At what pressure does the mean nearest-neighbour distance of CdSnSeS (P4/mmm) reach 2.794 Å, to within 0.003 Å? This is answered with a series of PBE calculations in Quantum ESPRESSO. Runs are possible at 0, 1, 2, 3 and 4 GPa and at no other setting.

A first calculation at 1 GPa returns 2.832 Å.

At this point the result is too high. It is known that pressure usually brings the atoms closer together, so the search moves to 2 GPa, obtaining 2.818 Å.

A straight line through the last two runs reaches the target at about 3.7 GPa. The nearest available setting is 4 GPa, which gives 2.794 Å.

That is within the tolerance of the target value, and no further runs are needed.